**Exercise: setting the mean nearest-neighbour distance of Ga2InAs3 (I-4m2) by changing the biaxial strain in the (001) plane**

Here the task is to tune the biaxial strain in the (001) plane until the mean nearest-neighbour distance of Ga2InAs3 (I-4m2) is 2.4870 Å, within 0.0010 Å. The runs are done with GFN1-xTB in tblite 0.8.0. Keep in mind that runs exist for -1.6, -0.8, 0, +0.8 and +1.6 % only.

Starting at +0.8 %, we obtain 2.4958 Å. At this point the result is too high, and stretching a crystal usually moves its atoms apart. The search therefore continues with 0 %, which yields 2.4898 Å. This is an improvement, but not yet enough, so we continue to -0.8 % and get 2.4839 Å. The search ends without a match. The target of 2.4870 Å lies between the results for -0.8 % and 0 %, which are neighbours among the available settings, and both miss the tolerance. Of the two, 0 % comes closest with 2.4898 Å. Drawing a straight line between them puts the target at about -0.38 %.